We look for the strain along [001] under uniaxial stress that brings the density of WMo (Cmmm) to 14.95 g/cm³, to within 0.01 g/cm³, calculating with AM05 in SIESTA. The settings available for the runs were -1.6, -0.8, 0, +0.8 and +1.6 %, and no others.

We start at -0.8 %, which gives 14.99 g/cm³. The value so far is too high. Since stretching a crystal usually lowers its density, the next setting should lie on the side that corrects this, so we try 0 %, which gives 14.94 g/cm³. With this result inside the tolerance, we can stop the search.